### A target formation energy among crystals of space group I4/mmm

Which of 11 crystals of space group I4/mmm has a formation energy of -0.88 eV/atom, within 0.10 eV/atom? I calculate the formation energy with PBEsol in VASP, one candidate at a time. The table shows the mean nearest-neighbour distance of the candidates, taken from earlier calculations.

<table>
<tr><th>candidate</th><th>mean nearest-neighbour distance (Å)</th></tr>
<tr><td>In3Pd</td><td>3.0698</td></tr>
<tr><td>Cs2NaLaBr4Cl2</td><td>3.0209</td></tr>
<tr><td>SrLi2Nb2Se7</td><td>2.6017</td></tr>
<tr><td>Rb3FeF6</td><td>2.1671</td></tr>
<tr><td>Al2Ni5Cu</td><td>2.4842</td></tr>
<tr><td>Zr3C2N</td><td>2.3088</td></tr>
<tr><td>Sc2SO2</td><td>2.2456</td></tr>
<tr><td>Sr5Pb3</td><td>3.6558</td></tr>
<tr><td>Sr3Mo2O7</td><td>2.1214</td></tr>
<tr><td>Cu2Pt</td><td>2.5161</td></tr>
<tr><td>Ca2InPO2</td><td>2.3243</td></tr>
</table>

Among crystals of space group I4/mmm, a larger mean nearest-neighbour distance mostly goes with a higher formation energy, as earlier results show. This tells me which candidate to try.

1. I start with Sr5Pb3, whose formation energy comes out as -0.38 eV/atom.
2. The result lies above the target. Next I take In3Pd, with a smaller mean nearest-neighbour distance of 3.0698 Å, and obtain -0.11 eV/atom.
3. For In3Pd the result went against the rule of thumb and away from the target. This tells me that more than the mean nearest-neighbour distance matters, and I go on with the search. Since the value is too high, I choose a crystal with a smaller mean nearest-neighbour distance, namely SrLi2Nb2Se7 at 2.6017 Å. Its result is -0.88 eV/atom.

So this is the crystal the search was after, and I stop here.